**Which of the crystals of space group Pmn2_1 that contain oxygen has the wanted lattice parameter a**

Among 11 crystals of space group Pmn2_1 that contain oxygen, the question is which has a lattice parameter a of 3.7292 Å, within 0.0400 Å. To answer it, candidates are calculated in turn with WC in SIESTA. The following table gives the known mean atomic mass of every candidate.

```
candidate  mean atomic mass (u)
HfWO4                      71.1
TaVO5                      44.6
InHO2                      37.0
WSnO5                      54.6
GeSnO4                     42.6
YHO2                       30.5
AlHO2                      15.0
FeHO2                      22.2
MgZnO2                     30.4
HfWO5                      63.2
TiWO5                      44.5
```

Earlier data on crystals of space group Pmn2_1 that contain oxygen show a tendency that helps here. Those with a higher mean atomic mass mostly also have a larger lattice parameter a, and the next candidate is chosen accordingly. The search starts with HfWO5, which gives 3.8377 Å. Since the result lies above the target, we turn to a crystal with a lower mean atomic mass. This is WSnO5, at 54.6 u, and it gives 3.7940 Å. A straight line through the last two results puts the target at a mean atomic mass of about 41.8 u. Of the candidates left, GeSnO4 comes nearest (42.6 u), and it gives 3.1153 Å. Because this is too low, we try TaVO5, which has a higher mean atomic mass (44.6 u), and obtain 3.7328 Å. This crystal meets the target of 3.7292 Å, and the search stops after four runs.